Selection from crystals of the NiAs type on the basis of density

This memo sets out a search among 10 crystals of the NiAs type for a density of 8.573 g/cm³ within 0.200 g/cm³, calculating one candidate at a time with PET-OMat-S in UPET. Each candidate's mean atomic mass is known in advance, as shown here.

```
candidate  mean atomic mass (u)
NiS                        45.4
RhGe                       87.8
ScSe                       62.0
FeSb                       88.8
MoAs                       85.4
TiTe                       87.7
InSb                      118.3
TiS                        40.0
NbCu                       78.2
CoGe                       65.8
```

For crystals of the NiAs type, previous results indicate that the density is mostly higher where the mean atomic mass is higher. The choice of the next candidate follows this trend.

The first candidate is CoGe, with a density of 7.941 g/cm³. Next comes MoAs, chosen for its higher mean atomic mass of 85.4 u because the last result was too low, and it yields 8.714 g/cm³. This is the crystal sought, and the search ends after two runs.